The task is to find which of 10 crystals of space group P2_1/m has a formation energy of -0.31 eV/atom, within 0.06 eV/atom. The formation energy is calculated for one candidate at a time with PBE in the unnamed plane-wave code.

Values of mean nearest-neighbour distance for the candidates, as obtained in earlier calculations, are collected below.

```
candidate	mean nearest-neighbour distance (Å)
MgZn2O3	2.1339
TaVO5	1.7934
Ti2CoNiSi2	2.3910
InPt2Sb	2.7502
Nb2Se3	2.5872
CoPdSi2	2.3273
NaLiSb2Se4	2.7141
TaNbC	2.1946
MnZnPd4	2.6215
Cs6InAs3	3.2835
```

Earlier results show that for crystals of space group P2_1/m the formation energy is mostly higher when the mean nearest-neighbour distance is larger. The choice of candidates follows this trend. Starting with NaLiSb2Se4, the calculated formation energy is -0.62 eV/atom. The result is too low. The next candidate therefore has a larger mean nearest-neighbour distance: InPt2Sb, at 2.7502 Å, which gives -0.35 eV/atom. With this result the target of -0.31 eV/atom is met within the tolerance, and the search among the crystals ends here.